# The share of Ta replaced by Sb needed for a given density of NaTaO3 (Pnma)

To find the share of Ta replaced by Sb at which NaTaO3 (Pnma) has a density of 6.6 g/cm³ within 0.1 g/cm³, runs at several settings are calculated with SevenNet-0 in SevenNet. Calculations are available only at 0, 25, 50, 75 and 100 %.

The calculation at 100 %, the first in the series, gives 5.4 g/cm³.

The search began at the end of the range of settings, where the result came out too low. This leaves settings on one side only. With 50 % the calculation gives 6.2 g/cm³.

A linear estimate from the two latest runs gives about 25 %. Running at 25 %, the closest available setting, yields 6.5 g/cm³.

The result is within the tolerance, and with that the search is complete after three runs.